We determine the biaxial strain in the (010) plane at which Ca3AsN (Pnma) attains a volume per atom of 20.9 Å³ to within 0.1 Å³, using PBEsol in VASP. Calculations are available only at 0, +0.5, +1 and +1.5 %.

A first calculation at +0.5 % returns 21.1 Å³. 0 % is chosen next because the value is too high and stretching a crystal usually gives it more volume. This run gives 20.9 Å³. The result is close enough to the target of 20.9 Å³, so no further runs are needed.